### Screening crystals that contain palladium for a target formation energy

This entry records a search among 13 crystals that contain palladium for one with a formation energy of -0.4403 eV/atom, within 0.0400 eV/atom. Candidates are calculated one after another with r2SCAN, using GPAW.

The candidates and their volume per atom, taken from earlier calculations, are shown below.

<table>
<tr><th>candidate</th><th>volume per atom (Å³)</th></tr>
<tr><td>Ti2PdPtSi2 (Pmn2_1)</td><td>14.780</td></tr>
<tr><td>InCuPdBi (P3m1)</td><td>20.549</td></tr>
<tr><td>PdTe (rock salt)</td><td>21.557</td></tr>
<tr><td>V3Pd (Cu3Au type)</td><td>13.924</td></tr>
<tr><td>TiPd (CsCl type)</td><td>15.759</td></tr>
<tr><td>Zr3TiPd4Sn4 (P-43m)</td><td>20.983</td></tr>
<tr><td>LiAg3Pd2H4 (Amm2)</td><td>11.265</td></tr>
<tr><td>CsNaPdI2Br4 (I-4m2)</td><td>34.857</td></tr>
<tr><td>Al2Pd (antifluorite)</td><td>17.200</td></tr>
<tr><td>LaPd2Sb2 (P4/nmm)</td><td>22.994</td></tr>
<tr><td>NiPdIrRuSi8 (P2/m)</td><td>14.812</td></tr>
<tr><td>Co6NiPdSi8 (R3)</td><td>11.093</td></tr>
<tr><td>BaPd2P2 (P4/mmm)</td><td>21.064</td></tr>
</table>

For crystals that contain palladium, previous results suggest that the formation energy is mostly lower when the volume per atom is larger, and the candidates are chosen with this in mind.

1. The first calculation, for NiPdIrRuSi8, gives a formation energy of -0.3350 eV/atom.
2. The value is above the target. The next candidate has a larger volume per atom: Al2Pd, at 17.200 Å³, which gives -0.6363 eV/atom.
3. A linear estimate from the last two results points to a volume per atom of roughly 15.647 Å³. The closest remaining candidate is TiPd, at 15.759 Å³, which gives -0.4636 eV/atom.

This is the crystal being sought, so the search ends here.